Using GFN1-xTB in tblite, we search for the biaxial strain in the (0001) plane that gives Ge3Sn (P-6m2) a density of 5.359 g/cm³, within 0.010 g/cm³. The choice is limited to -2, -1, 0, +1 and +2 %, because runs were possible only at these settings.

We start at 0 %, which gives 5.302 g/cm³. Up to this point the value was too low. It is known that stretching a crystal usually lowers its density, so the search moved to −2 % and obtained 5.421 g/cm³.

A linear estimate from the last two runs puts the target at about −1.0 %, so the next run is at −1 %, the nearest setting available. It gives 5.364 g/cm³. This is within the tolerance, so the search ended after three runs.